The question here is which of the 9 crystals that contain selenium comes to a minimum direct gap of 0.8 eV, to within 0.1 eV. Calculations are done one candidate at a time, with HSE06@PBE in GPAW 26.7.0. The calculations use structures previously relaxed with a different method, PBEsol.

The table below gives the known mean atomic mass for every candidate.

```
candidate    structure  mean atomic mass (u)
Al3InCd2Se8         C2                  75.2
CaPbSe2           R-3m                 101.3
Pb4Te2SeS         C2/m                 149.4
Zn2InAgSe4       I-42m                  83.7
ZnH4SeN2          P2_1                  22.0
Mg2SeS              Cm                  39.9
MgAg2SiSe4         I-4                  73.0
Tl3AsSe2S           Cm                 125.4
BaSe         rock salt                 108.2
```

For crystals that contain selenium, earlier results link a higher mean atomic mass to a smaller minimum direct gap in most cases, so candidates were chosen with this in mind. The search begins with CaPbSe2, whose minimum direct gap comes out at 1.9 eV. The value is above the target, so Tl3AsSe2S is chosen for its higher mean atomic mass of 125.4 u. Its result is 0.8 eV. The result lies within the tolerance, which makes this the crystal being looked for.